For NbMoCN (R3m), we are looking for the pressure that gives a density of 8.43 g/cm³ within 0.02 g/cm³. Each run is a MACE-MPA-0 calculation in MACE 0.3.16. For now, the set of settings we can run is limited to 0, 3, 6, 9 and 12 GPa.

First up is the run at 12 GPa, which gives 8.68 g/cm³. So far the result is too high. Since pressure raises the density, we moved to 9 GPa next, and that gave 8.60 g/cm³. Drawing a straight line through the last two results puts the target near 2.6 GPa. We ran the closest available setting, 3 GPa, and got 8.42 g/cm³. This meets the target of 8.43 g/cm³ within the tolerance, and the search is finished.